Goal: among 14 crystals that contain oxygen, find one with a minimum direct gap of 5.4 eV within 0.1 eV. The minimum direct gap is computed with HSE06@PBE in GPAW for one candidate after another. Structural relaxation was done separately, with PBEsol, before the calculations reported here. Known values of the mean atomic mass for all candidates:

\begin{tabular}{lrr}
\hline
candidate & structure & mean atomic mass (u) \\
\hline
Y2SeO2 & P-3m1 & 57.8 \\
GeSb2O5 & Cmc2\_1 & 49.5 \\
BaGeP2O8 & C2/m & 33.3 \\
MgBe3O4 & Pm & 14.4 \\
Sr2ZrSnO6 & Pmm2 & 48.1 \\
Ge3SnO8 & R-3 & 38.7 \\
ZrHfGe2O8 & I-4 & 45.2 \\
GaAgO2 & P6\_3/mmc & 52.4 \\
GaBiO3 & R3c & 65.3 \\
Ba2CaMoO6 & I4/m & 50.7 \\
Na4I2O & I4/mmm & 51.7 \\
Ge3CO8 & C2 & 29.8 \\
RuSO & Pmn2\_1 & 49.7 \\
HfSi2GeO8 & Pm & 36.3 \\
\hline
\end{tabular}

Earlier results for crystals that contain oxygen show that those with a higher mean atomic mass mostly have a smaller minimum direct gap. This relation guides the choice among the candidates. First run: RuSO, giving 2.9 eV. That is too low, so the next candidate should have a lower mean atomic mass. I chose Ge3CO8, whose mean atomic mass is 29.8 u. It gives 5.4 eV. The result meets the target value 5.4 eV, so this is the crystal I was looking for.